### Which of the crystals that contain tin has the wanted maximum zone-centre phonon frequency without LO shift

Search over 12 crystals that contain tin. Target maximum zone-centre phonon frequency without LO shift: 640 cm⁻¹ within 20 cm⁻¹. Each candidate is a separate PET-OMat-S calculation in UPET.

Each candidate's mean atomic mass is known in advance:

| candidate | mean atomic mass (u) |
|---|---|
| CsSnBr3 (cubic perovskite) | 98.3 |
| Cu2AgSn (Amm2) | 88.4 |
| HfSnO4 (Cmmm) | 60.2 |
| Ni2Pd2Si3Sn (Pm) | 66.6 |
| Sr2HfSnO6 (Fm-3m) | 56.8 |
| MgSnSe2 (R-3m) | 75.2 |
| SnPbO3 (cubic perovskite) | 74.8 |
| Sn2PbS3 (P-3m1) | 90.1 |
| Si3Ge2SnC2 (Cmm2) | 46.5 |
| CdSnTe3 (R3m) | 122.8 |
| CoAgSn (I4/mmm) | 95.2 |
| VSnN2F2 (Pm) | 39.3 |

For crystals that contain tin, earlier results link mean atomic mass and maximum zone-centre phonon frequency without LO shift. A higher mean atomic mass mostly means a lower maximum zone-centre phonon frequency without LO shift. The next candidate is chosen on that basis.

CdSnTe3 is calculated first. It gives 149 cm⁻¹. The result is below the target. MgSnSe2 has a lower mean atomic mass (75.2 u) and is tried next. It gives 220 cm⁻¹. Too low. So the next pick has a lower mean atomic mass. VSnN2F2, with 39.3 u, gives 768 cm⁻¹. Linear estimate: mean atomic mass about 47.7 u. Closest left: Si3Ge2SnC2, at 46.5 u. Value: 712 cm⁻¹. Linear estimate from the last two results: mean atomic mass of about 55.8 u. Nearest remaining candidate: Sr2HfSnO6, 56.8 u. Result: 813 cm⁻¹. Sr2HfSnO6 went the wrong way. So the mean atomic mass alone does not decide the result. The search continues. Since the result lies above the target, the next candidate should have a higher mean atomic mass. The crystal SnPbO3, with 74.8 u, gives 636 cm⁻¹. This is the crystal the search was for. The search ends.